At which biaxial strain in the (0001) plane does the minimum direct gap of ScGaN2 (P3m1) reach 1.99 eV, within 0.04 eV? Calculations with PBEsol in VASP answer this. The data set covers -2, -1, 0, +1 and +2 % and no other settings.

The search begins at 0 %, with a result of 2.27 eV. This is too high. One run does not show which way to go, so a second run is made at +1 %. It gives 2.00 eV. This matches the target of 1.99 eV within the tolerance. The search stops after two runs.